For Ta3VS10 (Pmm2), at which pressure does the lattice parameter b come to 8.854 Å within 0.010 Å? This is settled by MACE-MPA-0 calculations in MACE 0.3.16. The set-up allows 0, 1, 2, 3 and 4 GPa only, so any answer has to come from one of these.

The first run, at 0 GPa, gives 8.937 Å. Because pressure usually shortens the lattice parameters, and the current value is too high, 1 GPa is the setting to try next. It gives 8.859 Å. Inside the tolerance, so no further runs are needed. Two runs in all.